Among 10 films with (11-20) faces, a crystal with an ionisation energy of 5.22 eV, within 0.04 eV, is sought. Candidates are calculated one after another with LDA, using Quantum ESPRESSO. The crystal structures had been relaxed with r2SCAN beforehand.

The table below lists the band gap of each candidate, as obtained in earlier calculations.

```
candidate       crystal structure    film  band gap (eV)
CsClO3(11-20)                 R3m  12.7 Å          5.239
Si6GeC(11-20)                 R3m   3.7 Å          0.551
Cd2TeSe(11-20)               P3m1   8.9 Å          1.350
HgPbS2(11-20)                 R3m   8.2 Å          1.260
Li2HCl(11-20)                R-3m   5.0 Å          3.152
Cd2TeS(11-20)                 R3m   8.7 Å          1.263
ZnCdO2(11-20)                 R3m   6.9 Å          0.840
AlInSbP(11-20)                R3m  10.7 Å          0.727
CaCuP(11-20)             P6_3/mmc   8.0 Å          0.689
Al3AsPN(11-20)               P3m1   7.3 Å          1.220
```

For films with (11-20) faces, the ionisation energy is mostly higher where the band gap is larger, according to earlier results. This relation informs the selection.

For Al3AsPN(11-20), the first candidate, the result is 5.47 eV. To bring the result down, a candidate with a smaller band gap is needed. The next calculation is for CaCuP(11-20), with a band gap of 0.689 eV, and gives 3.89 eV. To bring the result up, a candidate with a larger band gap is needed. The next calculation is for ZnCdO2(11-20), with a band gap of 0.840 eV, and gives 6.05 eV. This is above the target, so a crystal with a smaller band gap is taken next. The choice is AlInSbP(11-20), whose band gap is 0.727 eV, and it gives 5.21 eV. The result matches the target of 5.22 eV within the tolerance, so this crystal is the one sought, found after four runs.